### Locating a crystal of required maximum zone-centre phonon frequency without LO shift among crystals with the half-Heusler structure

A crystal is sought among 13 crystals with the half-Heusler structure whose maximum zone-centre phonon frequency without LO shift lies within 6 cm⁻¹ of 268 cm⁻¹. The candidates are calculated in turn with LDA, run in GPAW.

Earlier calculations give the following values of volume per atom for the candidates.

| candidate | volume per atom (Å³) |
|---|---|
| SrClF | 21.3 |
| YPtBi | 23.8 |
| LiAgS | 16.6 |
| LuNiSb | 18.9 |
| LuPtSb | 21.8 |
| HfPdSn | 20.1 |
| TiNiSi | 13.6 |
| BaClF | 25.3 |
| TaFeSb | 16.5 |
| AlGaAu | 17.8 |
| NbNiSi | 14.4 |
| LaPtBi | 26.3 |
| TiCoAs | 13.8 |

For crystals with the half-Heusler structure, earlier results suggest that a larger volume per atom usually comes with a lower maximum zone-centre phonon frequency without LO shift, so the choice follows that trend.

We start with NbNiSi, which gives 314 cm⁻¹. This is too high, so a crystal with a larger volume per atom is taken next: AlGaAu, with 17.8 Å³. It gives 239 cm⁻¹. Linear estimate from the last two results: the target should lie at a volume per atom near 16.5 Å³. The closest remaining candidate is TaFeSb, with 16.5 Å³. Its result is 284 cm⁻¹. The last two points, taken on a straight line, give about 17.0 Å³ as the volume per atom for the target. The nearest remaining crystal is LiAgS, at 16.6 Å³, and it yields 278 cm⁻¹. In all, four runs were made, with 268 cm⁻¹ as the aim. The results and the guiding rule narrow the volume per atom of the wanted crystal to the range from 16.6 Å³ to 17.8 Å³. No candidate still untried lies in this range, so the search closes without a match. The best result was LiAgS's, at 278 cm⁻¹.